Calculations with PBEsol, run in the unnamed code, can tell us at which share of Ta replaced by Al the lattice parameter a of Ta2O5 (Pmmn) comes to 3.8379 Å, within a tolerance of 0.0020 Å. Only the following settings can be computed: 0, 6.25, 12.5 and 25 %.

We begin at 12.5 %, which gives 3.8238 Å. This falls short of the target. One result alone cannot tell us the direction to go, so we try 6.25 % next and get 3.8302 Å. Continuing in the same direction, to 0 %, gives 3.8384 Å, since the previous step had not gone far enough. This is close enough to the target of 3.8379 Å, so the search stops after three runs. Interpolated between the runs, the point of exactly 3.8379 Å lies near 0.38 %.

The table below lists every run described above, in the order in which it was carried out.

| share replaced (%) | a (Å) |
|---|---|
| 12.5 | 3.8238 |
| 6.25 | 3.8302 |
| 0 | 3.8384 |